The aim is to find, among 11 films with (11-20) faces, one with an electron affinity of 3.08 eV within 0.10 eV. Candidates are calculated one by one using HSE06@PBE in GPAW 26.7.0. These calculations start from structures that had already been relaxed with PBE.

For reference, the table below lists the band gap of every candidate, taken from earlier calculations.

```
candidate            crystal structure                    film  band gap (eV)
SiGe(11-20)                        R3m         6.0 Å, H-capped           2.08
Cd2SeS(11-20)                        –  8 Å, Se at the surface           2.58
Al3B3SbN5(11-20)                     –  9 Å, Sb at the surface           1.90
KYS2(11-20)                       R-3m                   6.1 Å           3.05
Si5Sn(11-20)                      P3m1         6.0 Å, H-capped           2.11
Al2TeC(11-20)                      R3m                   9.2 Å           1.22
CdHgSeS(11-20)                       –  8 Å, Se at the surface           1.76
LiHF2(11-20)                      R-3m                   9.1 Å           9.60
Cd3Hg3Te2Se4(11-20)                  –  7 Å, Se at the surface           1.32
GaAlN2(11-20)                      R3m                   9.5 Å           3.19
CdZnS2(11-20)                     P3m1                   8.0 Å           3.07
```

Earlier results for films with (11-20) faces show that those with a larger band gap mostly have a smaller electron affinity, and this guides the choice of the next candidate. First, KYS2(11-20) is calculated, giving 1.91 eV. Too low. The next choice is Al2TeC(11-20), whose band gap of 1.22 eV is smaller, and it yields 3.69 eV. A straight line through the last two results puts the target at a band gap of about 1.85 eV. Of the remaining candidates, Al3B3SbN5(11-20) comes closest (1.90 eV), and it gives 3.45 eV. Too high. The next choice is Si5Sn(11-20), whose band gap of 2.11 eV is larger, and it yields 3.13 eV. As this falls within the tolerance, the search ends with this crystal after four runs.